Setting the volume per atom of GaAlP2 (P-4m2) through the choice of strain along [100] under uniaxial stress

For GaAlP2 (P-4m2), the strain along [100] under uniaxial stress giving a volume per atom of 21.82 Å³ within 0.02 Å³ is located with GFN1-xTB calculations in tblite. Runs exist for -1.5, -0.75, 0, +0.75 and +1.5 % and for no other setting.

We start at 0 %, which gives 21.92 Å³.

Because stretching a crystal usually gives it more volume, a value that is too high calls for -0.75 %. This gives 21.83 Å³. The result matches the target of 21.82 Å³ within tolerance, and no further runs are needed.